I tried to determine the share of Ni replaced by Co at which Ni3Cu (R-3m) reaches a mean nearest-neighbour distance of 2.4961 Å, allowing a deviation of 0.0005 Å. All runs were done with EAM in LAMMPS. The settings available to me were 0, 16.7, 66.7 and 83.3 %, and no others.

For a starting point I chose 83.3 %. This gave 2.4999 Å. Since I had started at one end of the range and the result was too high, I could only move in one direction. I chose 66.7 % next, and it gave 2.4959 Å. The result is within the tolerance, which ended the search after two runs.